For AlNi3 (Cu3Au type), the question is what share of Ni replaced by Pt gives a density of 9.71 g/cm³, within 0.50 g/cm³. Runs at different settings were calculated in VASP 6.6.1 with PBEsol. Only a fixed set of settings is available for the runs, namely 0, 16.7, 50, 83.3 and 100 %.

The first run, at 50 %, gives 13.18 g/cm³.

So far the value is too high, and one run cannot tell which way to go. The second run, at 16.7 %, gives 9.70 g/cm³. The run at 16.7 % gives 9.70 g/cm³, which is close enough to 9.71 g/cm³. This took two runs.